Task: pick out, from 14 films that contain gold, one with a surface energy of 1.05 J/m² (within 0.02 J/m²). The surface energy comes from EAM runs in LAMMPS 22 Jul 2025, one crystal per run.

We start from known values. Earlier calculations give the mean nearest-neighbour distance listed here for each candidate.

| candidate | crystal structure | film | mean nearest-neighbour distance (Å) |
|---|---|---|---|
| AgAu2Pt3(100) | C2 | 4.6 Å | 2.632 |
| TiAu3(100) | I4/mmm | 4.3 Å | 2.772 |
| AgAu2Pd(11-20) | P-6m2 | 5.8 Å | 2.698 |
| TiAu4(100) | I4/m | 6.5 Å | 2.747 |
| AgAu(110) | P4/mmm | 12.3 Å | 2.792 |
| Ag5Au4(110) | I4/mmm | 12.2 Å | 2.801 |
| Cu4Au(10-11) | R-3m | 9.2 Å | 2.515 |
| Cu3Au2(001) | C2/m | 11.1 Å | 2.557 |
| Fe2CoAu(110) | Pmmm | 6.5 Å | 2.529 |
| NiAu2Pd(110) | P4/mmm | 6.2 Å | 2.634 |
| Cu9Au2Pt(0001) | P-3m1 | 12.8 Å | 2.582 |
| Cu3Au(111) | Cu3Au type | 6.4 Å | 2.574 |
| Au5Pt(100) | C2/m | 21.2 Å | 2.820 |
| AuPd3(111) | Cu3Au type | 9.1 Å | 2.730 |

We use a rule from earlier results for films that contain gold. A larger mean nearest-neighbour distance usually comes with a lower surface energy. This guides the choice. Our first choice is Cu9Au2Pt(0001). The calculation gives 1.33 J/m². That is too high. So we pick a crystal with a larger mean nearest-neighbour distance: AgAu2Pd(11-20), whose mean nearest-neighbour distance is 2.698 Å. It gives 1.26 J/m². The result is above the target. We move to TiAu3(100), with a larger mean nearest-neighbour distance of 2.772 Å. Its result is 1.09 J/m². The last two results, joined by a straight line, point to a mean nearest-neighbour distance of roughly 2.789 Å. Next: AgAu(110) (2.792 Å), result 1.04 J/m². That is the crystal we wanted. It took four runs.